For ZnHgS2 (P3m1), the strain along [0001] under uniaxial stress that brings the transverse strain to 0.55 % within 0.05 % was sought through calculations with PET-MAD-S 1.6 in UPET. The settings available for the runs are limited to -1.6, -0.8, +0.8 and +1.6 %.

A first run was made at -0.8 % and gave 0.30 %. Because a crystal that is stretched in one direction usually shrinks across it, a value that is too low indicates on which side the next setting should lie. Accordingly, -1.6 % was tried, with a result of 0.58 %. The target of 0.55 % was thus met within the tolerance, and no further runs were made. Interpolation between the runs places exactly 0.55 % at about -1.514 %.